Strain along [010] under uniaxial stress needed to reach a target minimum direct gap in Si2GeSnO8 (Pmmm)

At which strain along [010] under uniaxial stress does the minimum direct gap of Si2GeSnO8 (Pmmm) reach 2.873 eV, within 0.007 eV? This is answered here by calculations with SCAN in VASP. All structures were first relaxed with PBEsol. Only then were the listed properties calculated, with a different method. Keep in mind that runs exist only for 0, +0.5, +1 and +1.5 %, so the answer must be one of these settings.

At +1.5 %, the starting point, the result is 2.854 eV. Run one used an extreme setting and fell short of the target. With only one direction left to try, +0.5 % came next and gave 2.921 eV. A straight line through the last two runs reaches the target at about +1.22 %. The nearest available setting is +1 %, which gives 2.887 eV. Here the target falls in a gap. The results for the neighbouring settings +1 % and +1.5 % lie on either side of 2.873 eV, and neither is within the tolerance. The nearest is +1 %, which gives 2.887 eV. A linear estimate between the two places the target at roughly +1.21 %.